## GaAlSb2 (Pm): strain along [010] under uniaxial stress for a specified volume per atom

Task: find the strain along [010] under uniaxial stress at which the volume per atom of GaAlSb2 (Pm) reaches 28.82 Å³, within 0.02 Å³. Calculations with PBEsol in VASP 6.6.1 answer this. The answer must come from runs at -1.6, -0.8, 0, +0.8 and +1.6 %, since these are the only settings that can be computed.

A first calculation at 0 % yields 28.94 Å³.

The current value is too high, and stretching a crystal usually gives it more volume. The search therefore moves to -0.8 %. The result there is 28.83 Å³.

This is close enough to 28.82 Å³. The search is complete.